Finding the right effective hole mass among crystals that contain scandium

Which of 13 crystals that contain scandium had an effective hole mass of 0.275 mₑ, within 0.040 mₑ? The effective hole mass was calculated for one candidate at a time with PBEsol in VASP.

Below are the candidates together with their band gap, as found in earlier calculations.

| candidate | band gap (eV) |
|---|---|
| Sc4Al3InN8 (P2/m) | 0.7 |
| KSc2AgSe4 (P2/m) | 0.9 |
| Sc4AlGa3In2N10 (Cm) | 0.9 |
| LaLuYScO6 (R3) | 3.9 |
| ScInB2S6 (R-3) | 1.2 |
| ScInO3 (R-3c) | 1.9 |
| Sc9Al2InN12 (C2/m) | 0.4 |
| YSc3Al3In2N9 (P31m) | 1.5 |
| Sc2CdSe4 (spinel) | 0.3 |
| YSc3Al4In4N12 (P3m1) | 1.6 |
| ScBS3 (R-3c) | 1.3 |
| Y2ScGaN4 (P-42m) | 0.5 |
| Lu2ScAlO6 (C2/m) | 3.8 |

The choice of candidates drew on a pattern seen earlier in crystals that contain scandium: where the band gap was larger, the effective hole mass was mostly larger as well.

1. The search began with Sc4Al3InN8, which gave 0.318 mₑ.
2. That was too high, so the next candidate had a smaller band gap: Y2ScGaN4, with 0.5 eV. It gave 1.353 mₑ.
3. Y2ScGaN4 went against the rule of thumb and moved the result away from the target. Other factors besides the band gap were at work, and the search continued. With the result too high, the next pick was Sc2CdSe4, whose band gap was smaller at 0.3 eV. It gave 0.253 mₑ.

The match was close enough to 0.275 mₑ, and the search among the crystals ended with this one.